This search goes through 11 crystals that contain nickel to find a longitudinal speed of sound of 3.93 km/s within 0.07 km/s. The calculations use MACE-MPA-0 in MACE, one candidate at a time. The mean nearest-neighbour distance of each candidate is known from earlier calculations. The values are listed below.

| candidate | mean nearest-neighbour distance (Å) |
|---|---|
| NiPd3Pt2Si3 (Pm) | 2.40 |
| Ti2TaCo8Ni (Pmm2) | 2.54 |
| Ni2PdPtSi2Ge2 (Pm) | 2.37 |
| Fe2NiCu (P3m1) | 2.53 |
| InNiCuAg (P4/mmm) | 2.70 |
| NiIrSiGe (Pmc2_1) | 2.37 |
| CoNiMoSi6 (Imm2) | 2.35 |
| Ni2SiGe (P2_1/c) | 2.31 |
| In2Ni3Sn (P6/mmm) | 2.64 |
| FeCoNi6 (P4/mmm) | 2.50 |
| FeCo2Ni4Pt (P4mm) | 2.51 |

Earlier results for crystals that contain nickel show that those with a larger mean nearest-neighbour distance mostly have a lower longitudinal speed of sound. This guides the choice among the candidates.

1. The search starts with NiPd3Pt2Si3, which gives 4.72 km/s.
2. The value lies above the target. The next choice is FeCo2Ni4Pt, with a larger mean nearest-neighbour distance of 2.51 Å. It gives 5.58 km/s.
3. The rule of thumb fails for FeCo2Ni4Pt, whose result moved away from the target. The mean nearest-neighbour distance does not account for everything. Since the value is too high, InNiCuAg is taken next for its larger mean nearest-neighbour distance of 2.70 Å. The result is 3.93 km/s.

This value is within the tolerance. The search ends with this crystal, after three runs.